The defect formation energy of point defects in crystals that contain nitrogen: locating a chosen value

Among 14 point defects in crystals that contain nitrogen, the aim is to find one with a defect formation energy of 2.30 eV, within 0.30 eV, by calculating the defect formation energy with PBEsol in VASP for one candidate after another. Values of the maximum shift of a host atom for all candidates are available from earlier calculations and appear below.

| candidate | crystal structure | defect | max. shift of a host atom (Å) |
|---|---|---|---|
| Si2GeSn3N8 | Pm | Si vacancy (site 1 of 2), cell of 27 atoms | 0.60 |
| Y2Sc3InN6 | C2/m | In-on-Y antisite, cell of 24 atoms | 0.06 |
| TaNb5C2N4 | Cm | Nb vacancy (site 3 of 5), cell of 23 atoms | 0.12 |
| GaAl3N4 | Cm | Ga vacancy, −2.25% biaxial strain in the (001) plane, cell of 31 atoms | 0.15 |
| TaNbN | P3m1 | N vacancy, cell of 26 atoms | 0.05 |
| Fe3N | P6_322 | Fe-on-N antisite, cell of 24 atoms | 0.36 |
| TaNbCN | R3m | C vacancy, cell of 27 atoms | 0.06 |
| Ta6C2N | P312 | C vacancy (site 2 of 2), cell of 26 atoms | 0.03 |
| Sc2AlGaN4 | I-4 | Ga-on-Al antisite, cell of 32 atoms | 0.05 |
| Al2Ga3InN6 | P3m1 | In-on-N antisite (site 1 of 6), cell of 36 atoms | 0.82 |
| Zr2Hf2TiN5 | C2/m | Hf vacancy, cell of 29 atoms | 0.14 |
| TaNb3N4 | P-6m2 | H interstitial, cell of 25 atoms | 0.06 |
| Hf2CN | P4/mmm | N-on-C antisite, cell of 32 atoms | 0.02 |
| TaNbN2 | P-6 | Ta-on-Nb antisite (site 3 of 3), cell of 36 atoms | 0.01 |

The choice is guided by earlier results for point defects in crystals that contain nitrogen: in these, a larger maximum shift of a host atom mostly comes with a higher defect formation energy. To begin with, the Hf vacancy in Zr2Hf2TiN5 is calculated and yields 3.01 eV. That is too high, so a crystal with a smaller maximum shift of a host atom comes next: the In-on-Y antisite in Y2Sc3InN6, whose maximum shift of a host atom is 0.06 Å. It gives 4.05 eV. Here the rule of thumb fails: the In-on-Y antisite in Y2Sc3InN6 moved the result away from the target, and the maximum shift of a host atom is clearly not all that counts. The search proceeds. Next, because the value is too high, comes the Ta-on-Nb antisite in TaNbN2, whose maximum shift of a host atom of 0.01 Å is smaller. Its result is 0.00 eV. With the result below the target, the N vacancy in TaNbN is chosen for its larger maximum shift of a host atom of 0.05 Å. It gives 3.05 eV. Too high a result calls for a smaller maximum shift of a host atom, and the N-on-C antisite in Hf2CN, with 0.02 Å, gives −1.77 eV. The value falls short, so the choice falls on a larger maximum shift of a host atom: the C vacancy in Ta6C2N (0.03 Å) yields 2.48 eV. Since this is within the tolerance of the target value, this crystal is the one that was looked for, found after six runs.